Among 11 crystals of three elements, one with an effective electron mass of 0.07 mₑ, within 0.01 mₑ, was sought. The effective electron mass was calculated for one candidate at a time with SIESTA 5.4.2 at the vdW-DF-C09 level.

Values of minimum direct gap from earlier calculations are collected below for all candidates.

| candidate | structure | minimum direct gap (eV) |
|---|---|---|
| CdTiO3 | I4/mcm | 1.856 |
| SnPbO2 | P4/nmm | 1.595 |
| Cd4HgS5 | Cm | 0.823 |
| Ca2SO | P4/mmm | 2.183 |
| In4Se3S | P3m1 | 0.308 |
| HfGe5N8 | Pm | 1.384 |
| SnPbO2 | Cmc2_1 | 1.395 |
| CuBiO2 | Immm | 0.521 |
| Ge3Pb5O8 | Imm2 | 0.895 |
| NaGaSe2 | R-3m | 0.935 |
| Al4SbAs3 | Amm2 | 0.833 |

In earlier results for crystals of three elements, candidates with a larger minimum direct gap mostly showed a larger effective electron mass as well. The search is directed accordingly. A first calculation for SnPbO2 (Cmc2_1) gave 0.24 mₑ. Since the last result was too high, a candidate with a smaller minimum direct gap was taken. For CuBiO2 (0.521 eV), 0.34 mₑ was obtained. Against expectation, the value for CuBiO2 lies further from the target. Evidently the minimum direct gap does not determine the outcome alone. The search was continued. A result above the target was obtained, so In4Se3S was selected, having a smaller minimum direct gap of 0.308 eV. The calculation gave 0.07 mₑ. This crystal meets the tolerance and is recorded as the result of the search, which required three runs.